For MnGeO3 (R3c), we look for the biaxial strain in the (0001) plane that gives a mean nearest-neighbour distance of 1.9070 Å within 0.0020 Å. The mean nearest-neighbour distance is calculated with PBE, using VASP. Runs can be done at -3.6, -2.4, -1.2 and 0 %, and at no other setting.

At 0 %, the first run gives 1.9387 Å.

The next run uses -2.4 % and gives 1.9171 Å. This choice follows from two facts: the value so far is too high, and stretching a crystal usually moves its atoms apart.

A straight line through the last two runs reaches the target at about -3.5 %. The nearest available setting is -3.6 %, and it gives 1.9073 Å.

The result meets the target of 1.9070 Å within the tolerance. The search stops here.